The target is an elastic constant C44 of 41.58 GPa, within 1.00 GPa. The candidates are 10 crystals of space group R-3m that contain ruthenium. Each is calculated in turn with SevenNet-0 in SevenNet 0.13.0.

Each candidate's formation energy was calculated before. The values are listed here.

```
candidate     formation energy (eV/atom)
CoPdRu2Si8                         -0.40
Al4NiAgRu2                         -0.53
Ga5Co2Ru3                          -0.33
Al4CoAgRu2                         -0.51
Al4Ni2IrRu                         -0.79
Co2Ni2RuSi10                       -0.43
Fe2NiRu                             0.06
CoIrRu2Si8                         -0.43
Al4CoNiRu2                         -0.70
Au4Ru                               0.22
```

Among crystals of space group R-3m that contain ruthenium, a higher formation energy mostly goes with a lower elastic constant C44. Earlier results show this. We use it to pick the next candidate.

1. The first candidate is CoPdRu2Si8. Its elastic constant C44 comes out as 13.42 GPa.
2. This is too low. So a crystal with a lower formation energy comes next. That is Al4CoNiRu2, with a formation energy of -0.70 eV/atom. It gives 42.21 GPa.

This crystal meets the target of 41.58 GPa. The search stops here.